Using PBEsol in VASP 6.6.1, the lattice parameter a of SrSnPb2 (P4/mmm) is calculated at several values of the pressure until it comes to 4.8402 Å, within 0.0020 Å. Only the following settings can be run: 0, 0.5, 1 and 1.5 GPa.

We start at 0 GPa and obtain 4.8863 Å. The value so far is too high. Since pressure usually shortens the lattice parameters, the next setting should lie on the side that corrects this, so the next run uses 0.5 GPa. It gives 4.8699 Å. The linear estimate from the last two runs is about 1.41 GPa. The nearest setting that can be used is 1.5 GPa. It gives 4.8397 Å. The result falls within the tolerance. No further runs are needed.